## Finding the thickness of a film with (11-20) faces that gives CoPt (R-3m) a target mean nearest-neighbour distance

We run VASP with PBEsol at several values of the thickness of a film with (11-20) faces until the mean nearest-neighbour distance of CoPt (R-3m) lies within 0.0020 Å of 2.5001 Å. Runs are possible only at 5.3, 6.7, 8 and 9.3 Å, and the search therefore stays within this set.

Starting at 8 Å, we find 2.5051 Å. This is too high, and one run does not show which way to go, so we make a second run at 6.7 Å. It gives 2.4990 Å. The result meets the target of 2.5001 Å within the tolerance, so the search stops here.